Here 10 crystals of space group Fm-3m that contain oxygen are screened for a lattice parameter a of 7.578 Å, within 0.030 Å. The lattice parameter a of each candidate is computed separately with PBEsol in VASP. Each candidate's mean atomic mass is already available. The values are given below.

| candidate | mean atomic mass (u) |
|---|---|
| Ba2TaAlO6 | 57.9 |
| Ca6GeSnO2 | 46.4 |
| Mg2TaAlO6 | 35.3 |
| Sr2TaAlO6 | 47.9 |
| Ba2ZrTiO6 | 51.0 |
| SrEuTi2O6 | 43.1 |
| Ca2TaAlO6 | 38.4 |
| Ti2SnPbO6 | 51.8 |
| WMoO6 | 47.0 |
| Ba2LuSbO6 | 66.7 |

For crystals of space group Fm-3m that contain oxygen, earlier results link mean atomic mass and lattice parameter a. Those with a higher mean atomic mass mostly have a larger lattice parameter a. This relation guides the choice.

The first calculation is for Ti2SnPbO6. It yields a lattice parameter a of 7.823 Å. Since the result is too high, Sr2TaAlO6 is chosen next for its lower mean atomic mass of 47.9 u. It yields 7.778 Å. The result is above the target. The next candidate, SrEuTi2O6, has a lower mean atomic mass of 43.1 u and gives 7.774 Å. Since the result lies above the target, a crystal with a lower mean atomic mass is taken next: Ca2TaAlO6, at 38.4 u, which gives 7.668 Å. Since the result is too high, Mg2TaAlO6 is chosen next for its lower mean atomic mass of 35.3 u. It yields 7.574 Å. The target was 7.578 Å, and this result lies within the tolerance. This crystal is therefore the one that was sought.